# Target effective hole mass: a search among crystals of three elements

Among 14 crystals of three elements, we look for one whose effective hole mass lies within 0.090 mₑ of 2.373 mₑ. The calculations use GPAW 26.7.0 at the PBE level, one candidate at a time. The geometries used here were obtained from an earlier relaxation with PBEsol. Each candidate's minimum direct gap has already been calculated. The values are summarised in the table below.

| candidate | structure | minimum direct gap (eV) |
|---|---|---|
| Al3Sb2As | P3m1 | 0.4 |
| MgZnSe2 | P3m1 | 1.7 |
| Al4GaP5 | I-4 | 2.1 |
| TiSiC2 | P-4m2 | 0.4 |
| SiSnC2 | P3m1 | 2.0 |
| CsPbF3 | cubic perovskite | 2.7 |
| Si3GeC4 | Cm | 2.8 |
| HfSi3C4 | P3m1 | 0.9 |
| Ga2HgSe4 | I-4 | 1.1 |
| SiCO4 | P2_1 | 6.4 |
| YTaO4 | Cmmm | 2.8 |
| Hf2Se3S | C2 | 2.0 |
| SnC2O6 | C222 | 2.3 |
| PbSb2O6 | P-31m | 2.4 |

Earlier results for crystals of three elements show that those with a larger minimum direct gap mostly have a larger effective hole mass, and this guides the choice of the next candidate.

1. For the first candidate, Al4GaP5, the result is 0.326 mₑ.
2. The result lies below the target. We therefore move to a larger minimum direct gap and try SiCO4 (6.4 eV), which gives 2.570 mₑ.
3. The result lies above the target. We therefore move to a smaller minimum direct gap and try YTaO4 (2.8 eV), which gives 2.353 mₑ.

This is the crystal the search was looking for, so it ends here.